### Searching among crystals of two elements for a chosen Debye temperature

We look for a crystal with a Debye temperature of 404.9 K, within 20.0 K, among 14 crystals of two elements. Each candidate is calculated separately with PBEsol, using VASP. The mean nearest-neighbour distance of each candidate is already known from earlier calculations and is listed in the table below.

\begin{tabular}{lrr}
\hline
candidate & structure & mean nearest-neighbour distance (Å) \\
\hline
ZnO & P4\_2/mnm & 1.942 \\
Sr2Pb & Pnma & 3.376 \\
InAs & rock salt & 2.827 \\
Cr3Si & Pm-3n & 2.298 \\
W2Mo & I4/mmm & 2.726 \\
WO3 & ReO3 type & 1.904 \\
Al3Pt2 & P-3m1 & 2.512 \\
Pd3Rh & Cu3Au type & 2.722 \\
Si5Ge & P3m1 & 2.358 \\
ZrCd3 & Cu3Au type & 3.071 \\
AlMo3 & P4/mmm & 2.707 \\
Bi4Te3 & R-3m & 3.095 \\
BaAl4 & Fmmm & 2.835 \\
TlBr & rock salt & 3.280 \\
\hline
\end{tabular}

In earlier results for crystals of two elements, candidates with a larger mean nearest-neighbour distance have mostly had a lower Debye temperature. This is used here to narrow the choice.

For ZrCd3, the first candidate, the result is 249.9 K. As the result falls short of the target, we turn to a crystal with a smaller mean nearest-neighbour distance, namely AlMo3 (2.707 Å), which yields 405.5 K. This crystal meets the requirement, and the search is complete after two runs.